For Ba3ZrTi2O9 (Pmm2), we searched for the pressure yielding a mean nearest-neighbour distance of 2.106 Å within 0.001 Å, with each run calculated at the PBE level in GPAW 26.7.0. Runs can be carried out only at 0, 4, 8 and 16 GPa, with no intermediate settings.

The search starts at 0 GPa with a result of 2.133 Å.
With the current value too high, the choice of the next setting follows from the fact that pressure usually brings the atoms closer together. Accordingly, 8 GPa is calculated next and yields 2.117 Å.
According to a linear estimate from the last two runs, the target is reached at about 13.5 GPa. At 16 GPa, the closest available setting, we find 2.106 Å.
The run at 16 GPa gives 2.106 Å and thus meets the target, which completes the search after three runs.